Among 10 crystals of three elements, one with a basal-plane Drude plasma energy of 4.91 eV, within 0.09 eV, was sought. Candidates were calculated one after another with SG4 in VASP 6.6.1. For reference, the candidates' Fermi velocities from earlier calculations were as follows.

| candidate | mean Fermi velocity (×10⁵ m/s) |
|---|---|
| TaCo2Cu (P4/mmm) | 4.2 |
| TaRuGe (P-6m2) | 5.9 |
| NbRhIr2 (P4/mmm) | 6.1 |
| TaCuIr2 (P4/mmm) | 5.6 |
| ScTiN2 (R-3m) | 6.0 |
| TaAl2Cu (P4/mmm) | 6.6 |
| NbRuGe (P-6m2) | 5.7 |
| V2GeC (R3m) | 3.2 |
| ScHfN2 (R-3m) | 8.8 |
| NbCo2Rh (P4/mmm) | 3.1 |

Among crystals of three elements, a higher Fermi velocity had mostly gone with a higher basal-plane Drude plasma energy in earlier results. The search used this as a guide, within crystals of three elements only.

1. Candidate 1, ScTiN2, gave a basal-plane Drude plasma energy of 5.80 eV.
2. Since the value exceeded the target, TaCo2Cu was chosen for its lower Fermi velocity of 4.2 ×10⁵ m/s. Its result was 2.90 eV.
3. Linear estimate of the Fermi velocity at the target: about 5.4 ×10⁵ m/s. Nearest remaining candidate: TaCuIr2 (5.6 ×10⁵ m/s). Result: 3.66 eV.
4. Below target, so the search moved to a higher Fermi velocity: TaRuGe (5.9 ×10⁵ m/s) gave 5.06 eV.
5. Above target, so the search moved to a lower Fermi velocity: NbRuGe (5.7 ×10⁵ m/s) gave 4.83 eV.

It matched 4.91 eV within the tolerance, which identified it as the crystal looked for. The search took five runs.